To pin down the thickness of a film with (100) faces at which TiW (Cmmm) had a surface energy of 2.514 J/m², within 0.008 J/m², a series of MACE-MPA-0 runs was made in MACE. Only a fixed set of settings was available for the simulations: 4.7, 6.3, 7.8 and 9.4 Å.

The first run, at 7.8 Å, gave 2.466 J/m². The first value was too low. Without knowing which way to move, we ran a second calculation at 6.3 Å, which gave 2.518 J/m². With that, the target of 2.514 J/m² was met, and the search stopped.